## Dependence of the density of ScAlIn2O6 (R3) on strain along [0001] under uniaxial stress

Calculations with MACE-MPA-0 in MACE are used to find the strain along [0001] under uniaxial stress that gives ScAlIn2O6 (R3) a density of 5.72 g/cm³, with a tolerance of 0.01 g/cm³. Runs are available at -1, 0, +1 and +2 % and at no intermediate or further settings.

The first run, at 0 %, gives 5.69 g/cm³. It is known that stretching a crystal usually lowers its density. With the current value too low, this points to -1 % as the next setting. The run gave 5.72 g/cm³. This is sufficiently close to the target of 5.72 g/cm³, so the search ends after two runs.